Which biaxial strain in the (110) plane brings the band gap of AlGaCdS4 (I-4) to a set value?

The task is to find the biaxial strain in the (110) plane at which AlGaCdS4 (I-4) has a band gap of 3.69 eV, within 0.01 eV. Calculations with mBJ in VASP provide the answer. All calculations use geometries relaxed beforehand with PBEsol. You can run the calculation only at -3, -2, -1 and 0 %.

You start at 0 % and obtain 3.72 eV. The first value is too high, and the setting behind it already lies at the edge of the range. The remaining candidates all lie on one side, and -1 % comes next. It yields 3.69 eV. The value is within the tolerance, and the search ends after two runs.